## Finding the strain along [010] under uniaxial stress at which ZrHfNi4Si4 (Cmmm) reaches a set transverse strain

Calculations with PET-OMat-S in UPET determine at which strain along [010] under uniaxial stress the transverse strain of ZrHfNi4Si4 (Cmmm) reaches -0.474 %, to within 0.050 %. Only the settings -1, -0.5, +0.5 and +1 % can be computed.

The first run, at -1 %, gives 0.440 %. The current value is too high, and a crystal that is stretched in one direction usually shrinks across it. This points to +0.5 % as the next setting. It gives -0.225 %. A straight line through the last two runs reaches the target at about +1.06 %. The nearest available setting, +1 %, gives -0.465 %. The result lies close enough to -0.474 %, within the tolerance, and the search is complete.